Al2GaAs3 (Imm2): change in volume per atom against pressure

Target: change in volume per atom of Al2GaAs3 (Imm2) at -2.52 % ± 0.30 %. Variable: pressure. Method LDA, program GPAW 26.7.0. Runs are available only at 1.5, 3, 4.5 and 6 GPa.

Run 1, at 6 GPa: -6.57 %. Result of the first run is below the target. That run already sat at the limit of the range, so the search can only move one way. 4.5 GPa gives -5.13 %.

From a linear fit to the last two runs, target near 1.8 GPa. Closest setting 1.5 GPa gives -1.87 %. Target lies between the results at 1.5 GPa and 4.5 GPa. Next run at 3 GPa: -3.58 %. The two neighbouring settings 1.5 GPa and 3 GPa bracket the target of -2.52 %, yet both results are outside the tolerance, so the search stops here. Nearest result: -1.87 %, for 1.5 GPa. Linear estimate of where the target would be reached: 2.1 GPa.